### Which of the crystals of four elements has the wanted elastic constant C11: work so far

Which of the 10 crystals of four elements reaches an elastic constant C11 of 88.0 GPa, within 10.0 GPa? We answer this by calculating candidates one at a time with PBE in the unnamed plane-wave code.

Below are the values of formation energy for all candidates, as obtained in earlier calculations.

| candidate | structure | formation energy (eV/atom) |
|---|---|---|
| LaZnSbO | P4/nmm | -1.745 |
| Y2ScInN4 | R-3m | -1.209 |
| Pb4TeSeS2 | R3m | -0.510 |
| Y2ScAlO6 | R3 | -3.284 |
| Sn2PbTe2Se | P3m1 | -0.373 |
| FeAgC2O6 | R-3 | -1.135 |
| K2RuMoO6 | P4/mmm | -1.640 |
| GaIn2Sb2N | P3m1 | 0.206 |
| HfTiSbP | P6_3mc | -0.956 |
| LiLaTi2O6 | P4/mmm | -2.998 |

A useful guide comes from earlier results for crystals of four elements: where the formation energy is higher, the elastic constant C11 is mostly lower.

The search begins with Sn2PbTe2Se, with an elastic constant C11 of 66.2 GPa. The result is below the target, which points to a crystal with a lower formation energy. Next is Pb4TeSeS2 (-0.510 eV/atom), giving 81.2 GPa. Pb4TeSeS2 meets the target with 81.2 GPa, after two runs.